Matching a required change in volume per atom among lanthanum-doped crystals

Which of 12 lanthanum-doped crystals reaches a change in volume per atom of 1.733 %, within 0.200 %? Candidates are calculated one after another with PET-OMat-S in UPET. The distance to the site's neighbours of each candidate is known from earlier calculations and is listed below.

```json
[
  {"candidate": "Ba3Al3Ga2", "crystal structure": "P6_3/mmc", "defect": "La-doped, cell of 32 atoms", "mean distance to neighbours (Å)": 3.54},
  {"candidate": "ZrSiC2", "crystal structure": "P6_3mc", "defect": "La-doped, cell of 32 atoms", "mean distance to neighbours (Å)": 2.37},
  {"candidate": "YRu2Si2", "crystal structure": "I4/mmm", "defect": "La-doped, cell of 25 atoms", "mean distance to neighbours (Å)": 3.26},
  {"candidate": "SrPd5", "crystal structure": "P6/mmm", "defect": "La-doped, cell of 36 atoms", "mean distance to neighbours (Å)": 3.36},
  {"candidate": "Y2TaNbO8", "crystal structure": "C2", "defect": "La-doped, cell of 24 atoms", "mean distance to neighbours (Å)": 2.48},
  {"candidate": "Sr5CdO6", "crystal structure": "Pmmm", "defect": "La-doped, cell of 24 atoms", "mean distance to neighbours (Å)": 2.48},
  {"candidate": "YCuO2", "crystal structure": "R-3m", "defect": "La-doped, cell of 28 atoms", "mean distance to neighbours (Å)": 2.42},
  {"candidate": "BaSrTiSnO6", "crystal structure": "F-43m", "defect": "La-doped, cell of 40 atoms", "mean distance to neighbours (Å)": 2.82},
  {"candidate": "BaAuAs", "crystal structure": "P6_3/mmc", "defect": "La-doped, cell of 24 atoms", "mean distance to neighbours (Å)": 3.42},
  {"candidate": "ThPt2", "crystal structure": "cubic Laves", "defect": "La-doped, cell of 24 atoms", "mean distance to neighbours (Å)": 3.29},
  {"candidate": "YNi2B2C", "crystal structure": "I4/mmm", "defect": "La-doped, cell of 30 atoms", "mean distance to neighbours (Å)": 2.61},
  {"candidate": "Ba2TiNbO6", "crystal structure": "P4/mmm", "defect": "La-doped, cell of 30 atoms", "mean distance to neighbours (Å)": 2.85}
]
```

Earlier results for lanthanum-doped crystals show that those with a larger distance to the site's neighbours mostly have a smaller change in volume per atom. This guides the choice of the next candidate.

Candidate one, La-doped YRu2Si2, yields 1.345 %. The result is below target. Next is La-doped Ba2TiNbO6, with a smaller distance to the site's neighbours of 2.85 Å, giving −0.643 %. La-doped Ba2TiNbO6 shifted the value the wrong way. Distance to the site's neighbours does not account for everything here. To raise the value, La-doped ZrSiC2 (distance to the site's neighbours 2.37 Å, so smaller) is tried: 2.358 %. The value is too high. La-doped Sr5CdO6, whose distance to the site's neighbours is larger at 2.48 Å, gives 1.998 %. The last two results, joined by a straight line, point to a distance to the site's neighbours of about 2.56 Å. Next is La-doped YNi2B2C (2.61 Å): 1.637 %. This is close enough to 1.733 %. The crystal sought has been found after five runs.